### Matching a wanted density among crystals that contain oxygen

Using r2SCAN in the unnamed plane-wave code, I searched 10 crystals that contain oxygen for a density of 6.60 g/cm³, within 0.20 g/cm³, one calculation at a time.

For every candidate, the mean atomic mass is already known:

| candidate | mean atomic mass (u) |
|---|---|
| ZrHfO4 (P-4m2) | 55.6 |
| MgZnO2 (R3m) | 30.4 |
| Ba2ScRuO6 (Fm-3m) | 51.7 |
| CdSbO3 (R3) | 56.4 |
| SrTiO3 (R3m) | 36.7 |
| SrTaO3 (I4/mcm) | 63.3 |
| Ba2ZrTiO6 (Fm-3m) | 51.0 |
| SrSc2TiO6 (P4/mmm) | 32.1 |
| ScPO4 (I4_1/amd) | 23.3 |
| MgGa2O4 (R3m) | 32.5 |

To pick the next candidate, I leaned on a pattern seen in earlier results for crystals that contain oxygen: where the mean atomic mass is higher, the density is mostly higher as well.

The first candidate is SrSc2TiO6, and its density comes out as 4.27 g/cm³. That is too low, so next comes a crystal with a higher mean atomic mass: Ba2ScRuO6, with 51.7 u. It gives 6.36 g/cm³. By a straight line through the last two points, the target should lie at a mean atomic mass near 54.0 u. I chose ZrHfO4 (55.6 u) and got 8.25 g/cm³. After three runs, the search ends without a match. Going by the results so far and the rule I used to steer the search, the crystal I was after should have a mean atomic mass between 51.7 u and 55.6 u. Yet none of the candidates I had not tried falls in that range. The closest I came was Ba2ScRuO6, at 6.36 g/cm³.